The target is a band gap of 1.82 eV, within 0.20 eV, among 11 crystals of three elements. Each candidate is calculated separately with HSE12 in VASP. These calculations use structures previously relaxed with HSE06. For all candidates the mean atomic mass is known beforehand:

| candidate | structure | mean atomic mass (u) |
|---|---|---|
| BaMgF4 | Cmc2_1 | 39.60 |
| ZnGeAs2 | I-42d | 71.96 |
| Ga2TeSe2 | P1 | 85.00 |
| ZrSnO4 | I-4m2 | 45.66 |
| SrAs2S6 | P-31m | 47.76 |
| ZrSn3O8 | I-42m | 47.95 |
| CsIBr2 | R-3m | 104.90 |
| ZnSnAs2 | I-42d | 83.48 |
| CdSiSb2 | I-42d | 96.00 |
| AlCuSe2 | I-42d | 62.12 |
| Ge2Bi2S5 | Cm | 80.39 |

In earlier results for crystals of three elements, mean atomic mass and band gap mostly move in opposite directions, a higher mean atomic mass coming with lower values of band gap. The next candidate is chosen accordingly.

1. Calculated first, AlCuSe2 gives 2.68 eV.
2. This is above the target. A candidate with a higher mean atomic mass should help, and Ge2Bi2S5 has one, at 80.39 u. Its result is 1.15 eV.
3. By a straight line through the last two points, the target lies at a mean atomic mass near 72.39 u. The closest candidate left, ZnGeAs2 at 71.96 u, yields 1.31 eV.

For a target of 1.82 eV, the search rule and the results so far narrow the mean atomic mass to between 62.12 u and 71.96 u. No untried candidate lies in this interval, so the search stops here. The closest result remains 1.31 eV, for ZnGeAs2.